Goal: find among 12 films that contain chlorine a crystal whose surface energy is 0.21 J/m², within 0.03 J/m². Each candidate was calculated separately with LDA in VASP 6.6.1. Each candidate's mean nearest-neighbour distance had been calculated earlier. These values are given below.

\begin{tabular}{lrrr}
\hline
candidate & crystal structure & film & mean nearest-neighbour distance (Å) \\
\hline
PrClO(100) & P4/nmm & 3.9 Å & 2.4199 \\
Li5Br2Cl3(11-20) & R-3m & 5.4 Å & 2.4558 \\
CaMoS2Cl(100) & I-4m2 & 5.7 Å & 2.3971 \\
Os2P2NCl(010) & Pc & 16.8 Å & 2.0624 \\
LaCl3(0001) & P6\_3/m & 10.8 Å & 2.7932 \\
K2BrCl(11-20) & R-3m & 8.8 Å & 3.0114 \\
YClO(101) & P4/nmm & 13.2 Å & 2.3862 \\
Cs2ICl(10-10) & R-3m & 10.1 Å & 3.3458 \\
CsCl(110) & CsCl type & 16.8 Å & 3.4160 \\
Ca2CuCl2O2(100) & I4/mmm & 9.5 Å & 2.2499 \\
Li3ICl2(100) & I4/mmm & 3.9 Å & 2.4045 \\
CsICl2(11-20) & R-3m & 15.0 Å & 2.7627 \\
\hline
\end{tabular}

For films that contain chlorine, earlier results indicated that the surface energy is mostly lower where the mean nearest-neighbour distance is larger. The choice was guided by this.

1. The search began with K2BrCl(11-20). Its surface energy was 0.32 J/m².
2. Too high. The next candidate, Cs2ICl(10-10), had a larger mean nearest-neighbour distance of 3.3458 Å and came out at 0.30 J/m².
3. This was too high, so a crystal with a larger mean nearest-neighbour distance came next: CsCl(110), whose mean nearest-neighbour distance is 3.4160 Å. It gave 0.24 J/m².

This crystal met 0.21 J/m², which ended the search after three runs.